Calculations with MEAM in LAMMPS, done for one candidate at a time, are used to find which of 9 crystals with the hcp structure has an elastic constant C12 of 28.0 GPa, within 6.0 GPa.

From earlier calculations, the volume per atom of every candidate is already known, as listed below.

<table>
<tr><th>candidate</th><th>volume per atom (Å³)</th></tr>
<tr><td>Pd</td><td>14.732</td></tr>
<tr><td>Ni</td><td>10.935</td></tr>
<tr><td>Al</td><td>16.658</td></tr>
<tr><td>Co</td><td>11.051</td></tr>
<tr><td>Mg</td><td>23.174</td></tr>
<tr><td>Li</td><td>21.258</td></tr>
<tr><td>Pt</td><td>15.049</td></tr>
<tr><td>Y</td><td>33.173</td></tr>
<tr><td>Ti</td><td>17.608</td></tr>
</table>

Earlier results for crystals with the hcp structure show that those with a larger volume per atom mostly have a lower elastic constant C12. This guides the choice of candidates. A first calculation, for Ti, yields an elastic constant C12 of 80.6 GPa. This is too high, so a crystal with a larger volume per atom comes next: Mg, whose volume per atom is 23.174 Å³. It gives 26.1 GPa. Since the result falls within the tolerance of the target, this crystal is the answer and the search ends.